The task is to find, among 13 films with (0001) faces, a crystal whose ionisation energy is 5.90 eV within 0.20 eV. I run HSEsol in VASP for one candidate after another. All calculations start from structures relaxed with another method, PBE.

From earlier calculations I already know the band gap of every candidate:

```
candidate         crystal structure                              film  band gap (eV)
Cu6Ag2SeO3(0001)                  –           12 Å, Se at the surface            2.1
Al2O3(0001)                    R-3c                             6.6 Å            6.6
Si3N4(0001)                  P6_3/m                             5.9 Å            3.5
TlMo3Te3(0001)               P6_3/m                             9.2 Å            0.5
SiO2(0001)                   P3_221                             9.2 Å            5.2
Te(0001)                     P3_121                             6.0 Å            0.7
Ge(0001)                   P6_3/mmc                  13.3 Å, H-capped            0.7
GeO2(0001)                   P3_121                             7.7 Å            4.2
MgZnSn2O6(0001)                   –           10 Å, Zn at the surface            4.1
Ge4H(0001)                        –  13 Å, H-capped, H at the surface            0.5
CaMgSn2O6(0001)                   –           10 Å, Ca at the surface            3.8
Cu6Ag2SO3(0001)                   –            12 Å, S at the surface            2.1
Sn3N4(0001)                  P6_3/m                             3.5 Å            2.1
```

In earlier results for films with (0001) faces, the band gap and the ionisation energy mostly rise together: a larger band gap usually means a higher ionisation energy. I let this guide the search.

Starting with MgZnSn2O6(0001), I find 8.17 eV. The result is above the target. I therefore choose Cu6Ag2SeO3(0001), with a smaller band gap of 2.1 eV, and get 6.03 eV. So this crystal is the one I wanted, and I stop here.